The search covers 16 crystals that contain hafnium. The goal is a longitudinal speed of sound of 3.65 km/s, within 0.10 km/s. One by one, candidates get a PBE calculation in SIESTA. Past calculations have worked out the mean nearest-neighbour distance for each of these crystals. The table below collects them.

| candidate | mean nearest-neighbour distance (Å) |
|---|---|
| MgHf2ZnO6 (R3) | 2.05 |
| Hf4CN3 (Pm-3m) | 2.29 |
| HfGeO4 (Cmmm) | 1.97 |
| HfPt (CsCl type) | 2.89 |
| HfTiN2 (P4/mmm) | 2.21 |
| HfMoN2 (P-6m2) | 2.21 |
| HfO2 (fluorite) | 2.21 |
| HfNiGe (half-Heusler) | 2.54 |
| HfAg3 (Cu3Au type) | 3.00 |
| Hf4C3N (Pm-3m) | 2.31 |
| HfCo (CsCl type) | 2.74 |
| HfCuN2 (P3m1) | 2.04 |
| ZrHfN2 (P4/mmm) | 2.29 |
| MgHfO3 (R32) | 2.07 |
| HfTiC2 (P4/mmm) | 2.25 |
| HfIr3 (Cu3Au type) | 2.81 |

For crystals that contain hafnium, earlier results point one way. When the mean nearest-neighbour distance is larger, the longitudinal speed of sound is mostly lower. That helps decide which candidate to try.

The first candidate is MgHf2ZnO6. Its longitudinal speed of sound comes out at 6.07 km/s.

Too high. HfCo has a larger mean nearest-neighbour distance, namely 2.74 Å, so it comes next. It gives 4.47 km/s.

The result is above the target. We turn to a crystal with a larger mean nearest-neighbour distance: HfAg3, at 3.00 Å. Its result is 3.53 km/s.

Draw a straight line through the last two points. It reaches the target at a mean nearest-neighbour distance of roughly 2.97 Å. HfPt, at 2.89 Å, is the closest match left. It gives 3.71 km/s.

That is close enough to 3.65 km/s. The search among the crystals ends here.